The task is to find the biaxial strain in the (001) plane at which Fe2CoPd (P4/mmm) has a net spin moment per atom of 1.88 μB. A result within 0.01 μB counts. We use PBEsol in FLEUR. All structures had already been relaxed with PBE. The calculations here used those structures. We can only run the calculation at a fixed set of settings. These are -4.5, -3, -1.5 and 0 %.

We begin with a run at −4.5 %. It returns 1.83 μB. We started at the extreme setting. The value was too low. So we can only move in one direction, and −1.5 % comes next. It gives 1.91 μB. Fit a straight line to the last two points. The target falls at roughly −2.6 %. So we run at −3 %, the nearest setting. We get 1.88 μB. That meets the tolerance. No further runs are needed.